Using PBE+D3(BJ) in CP2K 2026.2, we look for the pressure that brings the lattice parameter c of Sb (R-3m) to 11.1514 Å, allowing a tolerance of 0.0200 Å. No settings other than 0, 1.5, 3 and 4.5 GPa were considered in the runs.

The first run, at 1.5 GPa, gives 10.9496 Å. The current value is too low, and the physics offers a clear guide here: pressure usually shortens the lattice parameters. Following this, the search turns to 0 GPa, where the value is 11.1529 Å. This meets the target of 11.1514 Å within the tolerance, which concludes the search after two runs.